Share of S replaced by Se needed for a chosen lattice parameter c in Cu2HgSiS4 (I-42m)

The question is which share of S replaced by Se gives Cu2HgSiS4 (I-42m) a lattice parameter c of 10.3033 Å, within 0.0300 Å. It was answered by calculations with PET-MAD-S 1.6 in UPET. Calculations are available only at the following settings: 0, 25, 50, 75 and 100 %.

A first calculation at 100 % yields 10.9076 Å. The first run sat at one end of the available settings and its value came out too high. That leaves only the settings on one side, so the next run uses 50 %, which gives 10.5885 Å. A straight-line estimate through the last two runs lands at about 5 %. Since 0 % is the nearest available setting, that was run next, giving 10.2824 Å. That is close enough to the target of 10.3033 Å, and the search ends.